Search for the share of Ga replaced by Zn that brings the maximum gap near the Fermi level of YScGa4N6 (Cm) to 2.466 eV, within 0.020 eV. The values are calculated with LDA in CP2K 2026.2. Before these calculations, the structures were relaxed with PBEsol. The calculations can be done at 0, 8.33, 12.5 and 25 % and at no other setting.

A first calculation at 25 % yields 2.304 eV.

The first run used a setting at one end of the range. Its result was too low. Only settings on one side remain. The next run uses 12.5 % and gives 2.399 eV.

A straight line through the last two runs reaches the target at about 3.7 %. The nearest available setting is 0 %. It gives 2.682 eV.

Draw a straight line through the last two results. It meets the target at roughly 9.5 %. Next run: 8.33 %, giving 2.473 eV.

The tolerance is met. The search stops here.